Candidates are drawn from 11 films with (11-20) faces, and for each in turn the ionisation energy is calculated with BLYP in SIESTA. The aim is a value of 4.6 eV, within 0.1 eV. All structures used here had first been relaxed with PBEsol.

Values of the band gap from earlier calculations are given for each candidate in the table below.

| candidate | crystal structure | film | band gap (eV) |
|---|---|---|---|
| ZnTe(11-20) | wurtzite | 4.3 Å | 3.159 |
| SnGeSiC(11-20) | R3m | 7.5 Å | 0.186 |
| Li2NbBiO6(11-20) | R-3 | 5.2 Å | 1.150 |
| GaInAs2(11-20) | P3m1 | 10.3 Å | 0.977 |
| MgCdSeS(11-20) | P3m1 | 4.2 Å | 2.988 |
| YAlO3(11-20) | – | 8 Å, O at the surface | 4.168 |
| ScAlN2(11-20) | R-3m | 4.5 Å | 0.194 |
| Al4C3(11-20) | R-3m | 5.0 Å | 0.315 |
| Ga3SbAsP(11-20) | P3m1 | 6.1 Å | 0.319 |
| LuYO3(11-20) | P3m1 | 7.2 Å | 2.967 |
| Y3Al3Se2O7(11-20) | – | 8 Å, Se at the surface | 2.647 |

The choice is guided by earlier results for films with (11-20) faces, in which a larger band gap is mostly accompanied by a higher ionisation energy. Al4C3(11-20) is taken first. Its ionisation energy is 4.2 eV. With the result below the target, GaInAs2(11-20) follows, having a band gap of 0.977 eV, which is larger. Its result is 4.7 eV. With 4.7 eV, GaInAs2(11-20) satisfies the target of 4.6 eV, after two runs.